Which of 10 films with (001) faces has an ionisation energy of 4.722 eV, within 0.090 eV? The ionisation energy is calculated for one candidate at a time with PBEsol in GPAW.

Earlier calculations provide the band gap for every candidate, as shown below.

| candidate | crystal structure | film | band gap (eV) |
|---|---|---|---|
| Na4SnS4(001) | P-42_1c | 6.9 Å | 2.135 |
| OsSe2(001) | – | 9 Å, Se at the surface | 0.258 |
| PbS(001) | rock salt | 14.7 Å | 0.613 |
| NaBH4(001) | P4_2/nmc | 5.8 Å | 5.829 |
| Sc2AlN3(001) | I4/mmm | 6.5 Å | 0.664 |
| SiGeN2O(001) | P2_1 | 14.4 Å | 2.791 |
| KSbO2(001) | C2/c | 4.6 Å | 2.251 |
| Ge(001) | diamond | 9.9 Å, H-capped | 1.089 |
| RuSe2(001) | Pa-3 | 8.9 Å | 0.599 |
| Mg3Ge2O5(001) | – | 10 Å, Ge at the surface | 1.876 |

Earlier results for films with (001) faces show that those with a larger band gap mostly have a higher ionisation energy, which guides the choice of candidates.

The first calculation, of Mg3Ge2O5(001), yields 5.069 eV. To lower the result, Ge(001), with a smaller band gap of 1.089 eV, is calculated next: 4.710 eV. It is thus the crystal sought, found after two runs.